At which biaxial strain in the (0001) plane does the volume per atom of Te (P3_121) hit 35.982 Å³, within 0.100 Å³? We find out by running PBE calculations in VASP 6.6.1. Keep in mind that the calculations can only be done at -2, -1, 0, +1 and +2 %.

Starting point: 0 %, which gives 35.001 Å³. So far the result is too low. We know that stretching a crystal usually gives it more volume, so that points to +1 % as the next setting. It gives 35.488 Å³.

The straight line through the two most recent runs hits the target around +2.0 %. At +2 %, the nearest available setting, we get 35.982 Å³. Good enough: it is inside the tolerance band around 35.982 Å³, so no further runs are needed.